## Finding the share of Ge replaced by Si at which GeC (rock salt) reaches a target volume per atom

The task is to bring the volume per atom of GeC (rock salt) to 10.4 Å³, within 0.1 Å³, by changing the share of Ge replaced by Si. Each run is a PBE calculation in GPAW. The choice is limited to 0, 25, 50, 75 and 100 %. A run at a setting in between is not possible.

At 100 %, the first run gives 8.4 Å³. The first run used the setting at one end of the range, and its result was too low. Only settings on one side remain. The next run uses 75 % and gives 9.0 Å³. By a straight line through the last two runs, the target lies near 17 %. The nearest setting is 25 %. It yields 10.0 Å³. A straight line through the last two runs reaches the target at about 5 %. The nearest available setting is 0 %. It gives 10.5 Å³. This is close enough to 10.4 Å³. The search ends after four runs.